**Exercise: the in-plane stress of WMoSi4 (C2/m) as a function of the biaxial strain in the (001) plane**

For WMoSi4 (C2/m), we look for the biaxial strain in the (001) plane at which the in-plane stress comes to −12.022 GPa, allowing a deviation of 1.000 GPa. Each run uses PBEsol in Quantum ESPRESSO 7.5. Calculations are available only at the following settings: -2, -1, +1 and +2 %.

To start, we try +1 %, which gives 5.145 GPa.

So far the result is too high. We know that more stretching needs more tensile stress. Following that, the next run uses −2 % and yields −11.550 GPa.

That value lies close enough to the target of −12.022 GPa, and the search stops after two runs.